## Pressure as a control on the change in volume per atom of Co2NiIr (P4/mmm)

Using MACE-MPA-0 in MACE, we look for the pressure that brings the change in volume per atom of Co2NiIr (P4/mmm) to -1.7 %, allowing a tolerance of 0.2 %. It should be kept in mind that the calculations were restricted to 4, 8, 12 and 16 GPa.

We begin at 16 GPa, where the calculation yields -5.7 %. A value that is too low at the very end of the range leaves only one direction open. The search accordingly moves to 8 GPa, where the result is -3.1 %. A linear estimate from the last two results places the target near 3.7 GPa. We therefore run at 4 GPa, the closest available setting, and obtain -1.7 %. The value falls within the tolerance, and the search stops here, having used three runs.